The task is to find the biaxial strain in the (010) plane at which Mo2TeS3 (Imm2) has a density of 5.83 g/cm³, within 0.01 g/cm³. The runs use PBE+D3(BJ) in VASP. Runs can be made only at 0, +0.75, +1.5 and +2.25 %. Settings in between cannot be run.

The search begins at 0 %, with a result of 6.04 g/cm³. Because stretching a crystal usually lowers its density and the current value is too high, the next setting to try is +0.75 %. This yields 5.97 g/cm³.

By a linear estimate the target lies near +2.25 %. The nearest setting available is +2.25 %. Result: 5.83 g/cm³. The tolerance is met. The search stops here.